HfSi2 (Cmcm): the share of Hf replaced by Zr for a given Poisson's ratio

The question is which share of Hf replaced by Zr brings the Poisson's ratio of HfSi2 (Cmcm) to 0.200 within 0.001. It is answered by runs with PBEsol in the unnamed code. The available settings are limited to 0, 25, 50, 75 and 100 %.

The search starts at 25 %. The result is 0.205. This is above the target. To learn which way to go, a second run is made at 75 %. It gives 0.200. This lies within the tolerance. The search ends after two runs.